**Matching a target effective electron mass within a set of crystals that contain zirconium**

Target: an effective electron mass of 0.74 mₑ, within 0.02 mₑ, among 8 crystals that contain zirconium. Candidates are calculated one at a time with vdW-DF-C09 in SIESTA. The calculations use structures relaxed earlier with PBE.

The table below lists the minimum direct gap of every candidate, taken from earlier calculations.

| candidate | structure | minimum direct gap (eV) |
|---|---|---|
| Sr2ZrSnO6 | Amm2 | 2.501 |
| Ba2ZrSnO6 | P4/mmm | 2.961 |
| ZrHf3S8 | P-4m2 | 0.605 |
| KLaZr2O6 | Imm2 | 3.583 |
| Ba2ZrTiO6 | P4/mmm | 2.245 |
| ZrSi3O8 | R3m | 4.646 |
| Ba2ZrPbO6 | P4/mmm | 1.319 |
| Ba2ZrHfO6 | P4/mmm | 3.263 |

Earlier results for crystals that contain zirconium show that those with a larger minimum direct gap mostly have a larger effective electron mass. This guides the choice of candidates.

The first candidate is Sr2ZrSnO6, with an effective electron mass of 0.30 mₑ. The value is too low. ZrSi3O8, with a larger minimum direct gap of 4.646 eV, comes next and gives 0.73 mₑ. This crystal satisfies the search for 0.74 mₑ. Total: two runs.